Finding the biaxial strain in the (001) plane that gives Ru5Mo3 (Pmm2) a chosen strain normal to the plane

At what biaxial strain in the (001) plane does the strain normal to the plane of Ru5Mo3 (Pmm2) come to 2.722 %, within 0.300 %? Calculations with PBE in VASP 6.6.1 answer this. The available settings are limited to -3, -1.5, +1.5 and +3 %.

We start at +3 % and get -2.328 %.

Our current value is too low, and a crystal that is stretched in a plane usually gets thinner across it. The search therefore moves to -1.5 %, which gives 1.297 %.

Drawing a straight line through the last two results, we expect the target near -3.3 %. We take the closest available setting, -3 %, and get 2.733 %.

The result is close enough to the target, so we are done after three runs.